# Finding the biaxial strain in the (11-20) plane for a target mean nearest-neighbour distance in InP (wurtzite)

The question is at which biaxial strain in the (11-20) plane the mean nearest-neighbour distance of InP (wurtzite) reaches 2.5450 Å, within 0.0030 Å. Calculations with Vashishta in LAMMPS answer it. We can run calculations at the following settings only: -3, -2, -1 and 0 %.

At 0 %, the first run gives 2.5534 Å.
The current value is too high. From physics, stretching a crystal usually moves its atoms apart. The search therefore moves to -2 %. This run gives 2.5281 Å.
By a linear estimate, the target lies at about -0.7 %. We take the nearest available setting, -1 %. The result is 2.5396 Å.
No available setting meets the target. The results for -1 % and 0 % lie on either side of 2.5450 Å. Both miss the tolerance. The closest is -1 %, which gives 2.5396 Å. Straight-line interpolation puts the target at about -0.6 %.